Searching among crystals of space group P2_1/c for a target formation energy

The search covers 12 crystals of space group P2_1/c, looking for a formation energy of -0.58 eV/atom within 0.10 eV/atom. I calculated the formation energy for one candidate at a time, with PBEsol in the unnamed plane-wave code.

From earlier calculations, the mean nearest-neighbour distance of each candidate is already known:

```
candidate	mean nearest-neighbour distance (Å)
NbVSe4	2.487
ZrO2	2.082
CoPdGe2	2.365
NaSb	3.034
HfTiO4	1.968
AuO	2.008
RhP2	2.250
RbSeCF3	1.728
AgP2	2.282
PtI2	2.595
NbVO4	1.974
Rh2SiGe	2.410
```

Among crystals of space group P2_1/c, a larger mean nearest-neighbour distance has mostly gone with a higher formation energy in earlier results. I used that to guide the choice.

The first candidate is PtI2, and its formation energy comes out at -0.35 eV/atom.

The result is above the target. I therefore moved to a crystal with a smaller mean nearest-neighbour distance, namely Rh2SiGe (2.410 Å), which gives -0.74 eV/atom.

From a linear estimate based on the last two results, a mean nearest-neighbour distance of about 2.486 Å is needed. Among the remaining crystals NbVSe4, at 2.487 Å, is nearest to that. It gives -0.65 eV/atom.

This is close enough to the target of -0.58 eV/atom, so the search ends here, after three runs.